For ZrWO5 (I4mm) we search for the pressure that gives a lattice parameter a of 5.283 Å within 0.001 Å. Each run is a PBEsol calculation in Quantum ESPRESSO 7.5. Runs are possible only at 0, 1.5, 3, 4.5 and 6 GPa.

The first run, at 0 GPa, gives 5.298 Å. The value so far is too high. Since pressure usually shortens the lattice parameters, the next setting to try is 3 GPa, which gives 5.283 Å. This is within the tolerance, and the search is complete after two runs.